## Selecting a crystal from crystals of space group P3m1 that contain carbon by its density

The task is to find, among 9 crystals of space group P3m1 that contain carbon, a crystal with a density of 9.508 g/cm³ to within 0.300 g/cm³. Each candidate is calculated in turn with PET-OMat-S in UPET 0.3.1. Each candidate's mean atomic mass, already known, appears in the table below.

| candidate | mean atomic mass (u) |
|---|---|
| Hf3Mo3CN5 | 75 |
| WSi2C3 | 46 |
| TiTaMoC3 | 60 |
| Hf3Cr3CN5 | 64 |
| Hf3W3CN5 | 97 |
| HfMoC | 95 |
| TaNb3Mo2C3 | 76 |
| Si5GeC6 | 24 |
| ZrSi5SnC5 | 34 |

Earlier results for crystals of space group P3m1 that contain carbon show that those with a higher mean atomic mass mostly have a higher density, and this guided the choice of candidates.

We begin with Hf3Cr3CN5, which gives 10.299 g/cm³. The value exceeds the target, so the next candidate has a lower mean atomic mass. This is TiTaMoC3, with 60 u, and it gives 9.399 g/cm³. Since this result lies within the tolerance, the crystal is the one sought, and no further candidates were needed.